We look for the biaxial strain in the (0001) plane at which In3AsP2 (P3m1) has a density of 5.32 g/cm³, within 0.01 g/cm³. The runs use LDA in the unnamed plane-wave code. Runs can be carried out at -1.5, -0.75, 0, +0.75 and +1.5 % and at no other setting.

At 0 %, the first run yields 5.21 g/cm³. The current result is too low. It is known that stretching a crystal usually lowers its density. The search therefore moves to -0.75 %, which yields 5.26 g/cm³. Fitting a straight line to the last two runs gives roughly -1.65 %. The closest setting is -1.5 %, where the value is 5.32 g/cm³. This meets the target 5.32 g/cm³ within the tolerance. The search ends, having taken three runs.